The question is which strain along [1-100] under uniaxial stress gives Mg3H4O5 (P-3m1) a volume per atom of 8.306 Å³, with a tolerance of 0.006 Å³. Runs with PBE+D3(BJ) in VASP 6.6.1 settle it. The setting must come from the list 0, +0.8, +1.6 and +2.4 %, as these are the only values at which a run is possible.

At +1.6 %, the starting point, the calculation yields 8.267 Å³. The value so far is too low. Since stretching a crystal usually gives it more volume, the next run moves to +2.4 %, which gives 8.309 Å³. The value falls within the tolerance, which concludes the search. To reach exactly 8.306 Å³, interpolation between the runs suggests about +2.343 %.